# A target band gap: choosing among crystals that contain arsenic

We look for a band gap of 1.07 eV, within 0.07 eV, among 11 crystals that contain arsenic, calculating one candidate at a time with r2SCAN+D3(BJ) in GPAW 26.7.0. All structures had first been relaxed with a separate method, PBEsol. The mean atomic mass of every candidate is already known:

```
candidate	mean atomic mass (u)
CdSnAs2 (I-42d)	95.24
GaIn2AsP2 (Imm2)	72.71
Al2Ga2As3P (Pm)	56.14
Ga2InAsP2 (P3m1)	65.19
Al3AsP2 (P3m1)	36.30
Ga2AsP (R3m)	61.34
AlGa3SbAs3 (Pmm2)	72.83
Na6BiAs (P-6m2)	52.73
Al2Ga2Sb3As (Fmm2)	79.20
Cd3BiAs2P (P-6m2)	103.86
Ga3AsP2 (P3m1)	57.67
```

Earlier results show a rule for crystals that contain arsenic: if the mean atomic mass is higher, the band gap is mostly smaller. The choice follows this rule. Starting with GaIn2AsP2, we get a band gap of 0.85 eV. The result is below the target, so we move to a lower mean atomic mass. The crystal Ga2InAsP2, at 65.19 u, gives 1.08 eV. This crystal meets the target within the tolerance, and the search ends after two runs.